This section seeks the thickness of a film with (10-10) faces that brings the surface energy of Zn (hcp) to 1.007 J/m² within 0.006 J/m², using a series of PBE calculations in SIESTA. The set of settings at which calculations were possible is limited to 6.9, 9.2, 11.5 and 13.8 Å.

The search begins at 6.9 Å, where the value obtained is 0.989 J/m².

A value that is too low at an extreme setting leaves only one direction open. Accordingly, 9.2 Å was examined next, and it gave 1.004 J/m². This value meets the target of 1.007 J/m² within the tolerance, so no further runs are required.